Aim: find which of 11 crystals of space group R-3m that contain gold reaches a mean nearest-neighbour distance of 2.4254 Å, give or take 0.0300 Å. Method PBE, program VASP 6.6.1, one crystal at a time. The mean atomic mass of each candidate, known before the search:

```
candidate   mean atomic mass (u)
In2AuPtGe2                127.83
InAu3O2                   122.95
ZrZn2AuPd4                105.58
BeAu4Se6                  115.52
Al2Ga2CoAu                 74.89
NiAu                      127.83
Li4AuF5                    31.97
Al2In2CoAu                 89.92
Ni4CuAuSn2                 91.59
Li7AuO4                    25.80
In2Au3Pd3                 142.48
```

Earlier results for crystals of space group R-3m that contain gold show that those with a higher mean atomic mass mostly have a larger mean nearest-neighbour distance. I use this to choose the next candidate.

Run 1 is Li7AuO4, giving 1.8304 Å.

Too low. I switch to a higher mean atomic mass, choosing ZrZn2AuPd4 at 105.58 u: 2.7186 Å.

Taking the last two results as a straight line, the target lies at a mean atomic mass near 79.24 u, so I calculate Al2Ga2CoAu (74.89 u) next: 2.4355 Å.

This crystal meets the target of 2.4254 Å, and the search is over.